This memo covers a search through 8 crystals of two elements for a minimum direct gap of 3.390 eV, with a tolerance of 0.200 eV. I run PBE+D2 calculations in Quantum ESPRESSO on one candidate at a time.

Earlier calculations give the formation energy for each candidate, as follows.

| candidate | formation energy (eV/atom) |
|---|---|
| As2O3 (Fdd2) | -1.13 |
| CuI (zinc blende) | -0.31 |
| Si3N4 (P6_3/m) | -1.20 |
| SrCl2 (fluorite) | -2.63 |
| SrF2 (fluorite) | -4.07 |
| SrH2 (fluorite) | -0.59 |
| NiO2 (P-3m1) | -0.64 |
| CuI (P-3m1) | -0.32 |

Earlier results for crystals of two elements show that those with a higher formation energy mostly have a smaller minimum direct gap. This relation guides the choice among the candidates. I began with SrH2. Its minimum direct gap comes out as 2.858 eV. Since the result is below the target, I picked a crystal with a lower formation energy: As2O3, at -1.13 eV/atom. It gives 3.328 eV. This crystal meets the criterion, so I stopped after two runs.